Task: find the biaxial strain in the (001) plane at which the minimum direct gap of ZrTi2Pb3O9 (P4mm) reaches 2.27 eV, within 0.03 eV. Each trial is a PBE calculation in GPAW 26.7.0. Runs can only be set up at the following settings: 0, +0.75, +1.5 and +2.25 %.

The first run, at 0 %, gives 2.81 eV. Since the starting setting was an extreme one and its result came out too high, the search can only move in one direction. Trying +1.5 % gives 2.46 eV. The last two runs, joined by a straight line, point to about +2.31 %. At +2.25 %, the nearest setting available, the result is 2.29 eV. With this, the result is within the tolerance and we stop after three runs.